The task is to find a crystal with a band gap of 2.5 eV among 12 crystals that contain silicon. A result within 0.1 eV counts. We run HLE17 in VASP 6.6.1, one candidate at a time. Before these calculations, each structure was relaxed with r2SCAN.

Below is the known mean atomic mass of each candidate.

| candidate | mean atomic mass (u) |
|---|---|
| Sr2SiGeO6 (Fm-3m) | 37.2 |
| CoSi2 (fluorite) | 38.4 |
| Si11Sn (P3m1) | 35.6 |
| SrSiO3 (cubic perovskite) | 32.7 |
| Si4GeC5 (P3m1) | 24.5 |
| SiSn (P-6m2) | 73.4 |
| SiSe2 (C222_1) | 62.0 |
| SiO2 (C222_1) | 20.0 |
| Ti2SiGeO8 (I-4m2) | 27.0 |
| SiGe (P-3m1) | 50.4 |
| Si11Ge (P3m1) | 31.8 |
| Ti2VMoSi4 (Pmm2) | 44.4 |

We can use a trend seen in crystals that contain silicon. Those with a higher mean atomic mass mostly have a smaller band gap.

First up: Si11Ge. We get a band gap of 1.4 eV. With the result below the target, the search moved to Si4GeC5, whose mean atomic mass is lower at 24.5 u, and obtained 2.5 eV. This crystal is the one we were looking for.